Matching a set density within crystals that contain zirconium

Among 8 crystals that contain zirconium, the search looks for a density of 6.34 g/cm³, within 0.20 g/cm³. Each candidate receives its own calculation with HSE06 in the unnamed code.

The candidates and their known mean atomic masses are as follows.

\begin{tabular}{lrr}
\hline
candidate & structure & mean atomic mass (u) \\
\hline
Ba3Zr2TiO9 & P-3m1 & 52 \\
ZrMnIrSi & F-43m & 92 \\
Zr4CN2 & I4/mmm & 58 \\
ZrHf3N4 & P4/mmm & 85 \\
Zr2Ta2CN & P3m1 & 95 \\
MgZrO3 & R-3 & 33 \\
ZrTiSi2Ge2 & F222 & 57 \\
Zr3TiNi4Ge4 & P-43m & 71 \\
\hline
\end{tabular}

The search relies on a trend from earlier results for crystals that contain zirconium: where the mean atomic mass is higher, the density is mostly higher as well.

The first candidate is MgZrO3. Its density is 4.70 g/cm³. The result falls short of the target. The search moves to a higher mean atomic mass and takes Ba3Zr2TiO9 (52 u), which gives 6.24 g/cm³. The search ends here, after two runs, with this crystal as the answer.